Goal: among 8 crystals of space group P321, a crystal with a volume per atom of 13.92 Å³ (within 0.05 Å³). Each candidate was run singly with PBE+U in VASP.

The mean atomic mass of each candidate was already known:

| candidate | mean atomic mass (u) |
|---|---|
| La3Cr5PbO14 | 48 |
| GaNiCuF6 | 34 |
| LiVCuF6 | 26 |
| Ca3CoGe5O14 | 33 |
| Na2LiFe6F18 | 27 |
| Fe2Si4Pb3O14 | 47 |
| LiInCoF6 | 33 |
| LiScNiF6 | 25 |

For crystals of space group P321, earlier results showed mean atomic mass and volume per atom rising together: where the mean atomic mass was higher, the volume per atom was mostly larger as well. The candidates were chosen accordingly.

First candidate: Na2LiFe6F18. Its volume per atom came out as 12.20 Å³. Below target, so the search went to Fe2Si4Pb3O14, whose mean atomic mass of 47 u is higher. Result: 12.93 Å³. To bring the value up toward the target, a higher mean atomic mass was tried: La3Cr5PbO14, at 48 u, which gave 13.94 Å³. Its result lay within the tolerance, so this was the crystal looked for. The search ended after three runs.